Finding the right biaxial strain in the (001) plane for a chosen density in NbCoSb (half-Heusler)

The goal is a density of 8.59 g/cm³ for NbCoSb (half-Heusler), give or take 0.01 g/cm³. The question is what biaxial strain in the (001) plane gets there. We use PET-OMAD-S calculations in UPET 0.3.1 to find out. Runs were possible at a fixed set of settings only. These were 0, +0.8, +1.6 and +2.4 %.

A first calculation at 0 % gives 8.84 g/cm³. The search tries +1.6 % next and gets 8.67 g/cm³. The reason for this choice is simple. The value was too high, and stretching a crystal usually lowers its density.

A linear estimate from the last two results points to about +2.35 %. We run the closest setting, +2.4 %, and get 8.59 g/cm³. The value is within the tolerance. No further runs are needed.